Hunting through crystals with the Heusler structure for a target elastic constant C11

My aim was a crystal with an elastic constant C11 of 175.59 GPa, within 6.00 GPa, chosen from 11 crystals with the Heusler structure. I calculated each candidate's elastic constant C11 in turn with LDA in SIESTA 5.4.2. For each candidate, the volume per atom is known from earlier calculations. Here are the values.

| candidate | volume per atom (Å³) |
|---|---|
| LiGa2Pd | 13.72 |
| LiCo2Si | 9.60 |
| ZrZnAg2 | 16.51 |
| Li2MgPb | 18.48 |
| MgGaNi2 | 12.08 |
| LiGa2Au | 15.27 |
| Li2CdGe | 15.19 |
| CsNa2As | 26.77 |
| Li2AuPd | 12.65 |
| Al2AuPd | 14.57 |
| Al2CoCu | 11.69 |

In earlier results for crystals with the Heusler structure, a larger volume per atom is mostly paired with a lower elastic constant C11. I used that pattern to decide which candidate to try.

I began with Li2MgPb and got 48.13 GPa.

Since the value is too low, I chose MgGaNi2, with a volume per atom of 12.08 Å³, which is smaller. The result is 176.72 GPa.

That value is what I was looking for, so the search ends with this crystal.